**Search over thickness of a film with (11-20) faces for a target minimum direct gap of CdHgTeSe (P3m1)**

This search looked for the thickness of a film with (11-20) faces that brought the minimum direct gap of CdHgTeSe (P3m1) to 2.1 eV, within 0.1 eV, using PBEsol+D3(BJ) calculations in SIESTA 5.4.2. Relaxed structures were taken from prior PBE calculations. No runs were possible at settings other than 4.5, 6.8, 9.1 and 11.4 Å.

A first run was made at 6.8 Å, giving 1.5 eV. The value fell short of the target, and one run alone gave no direction. A run at 9.1 Å followed and gave 1.3 eV.

Reversing direction, the next run was made at 4.5 Å, giving 2.1 eV. That value was close enough to 2.1 eV, and the search stopped there, having taken three runs.